# Biaxial strain in the (010) plane needed to reach a target volume per atom in Si3Ge3N8 (C2)

The task is to find the biaxial strain in the (010) plane at which Si3Ge3N8 (C2) has a volume per atom of 10.87 Å³, to within 0.02 Å³. The calculations use SevenNet-l3i5 in SevenNet. Calculations are available only at the following settings: -1.2, 0, +1.2 and +2.4 %.

We begin at 0 %, where the calculation gives 10.63 Å³.

Because stretching a crystal usually gives it more volume, a result that is too low tells us which side to search on. The next run uses +1.2 % and gives 10.75 Å³.

A straight line through the last two runs reaches the target at about +2.4 %. The nearest available setting is +2.4 %, which gives 10.88 Å³.

That result is close enough to the target of 10.87 Å³, and no further runs are needed.